The hunt for a set maximum zone-centre phonon frequency without LO shift among crystals of space group Pmn2_1

Among 11 crystals of space group Pmn2_1, the aim is one with a maximum zone-centre phonon frequency without LO shift of 419.09 cm⁻¹, give or take 20.00 cm⁻¹. The maximum zone-centre phonon frequency without LO shift is calculated with MACE-MPA-0 in MACE for one candidate after another.

Each candidate's mean nearest-neighbour distance has been calculated before, and the values are listed below.

```
candidate,mean nearest-neighbour distance (Å)
PtIrGe2,2.503
HfNbO4,1.967
InBAsP,2.147
VWO5,1.837
CoPdSiGe,2.365
PtIrSi2,2.426
MgCuO2,1.967
SrMgB8,1.884
MnCoSeC,2.018
PdPtSiGe,2.474
Ti2Ni2SiGe,2.428
```

Previous results offer a hint for crystals of space group Pmn2_1: where the mean nearest-neighbour distance is larger, the maximum zone-centre phonon frequency without LO shift is mostly lower. To begin, MnCoSeC is calculated. Its maximum zone-centre phonon frequency without LO shift is 457.51 cm⁻¹. Above the target, then. Next in line is InBAsP, chosen for its larger mean nearest-neighbour distance of 2.147 Å, and it gives 460.65 cm⁻¹. Here InBAsP goes the wrong way, which shows that mean nearest-neighbour distance is not the whole story. The search continues. Since the value is above the target, PtIrSi2 follows, its mean nearest-neighbour distance of 2.426 Å being larger. It returns 407.37 cm⁻¹. This is the crystal the search was looking for, found after three runs.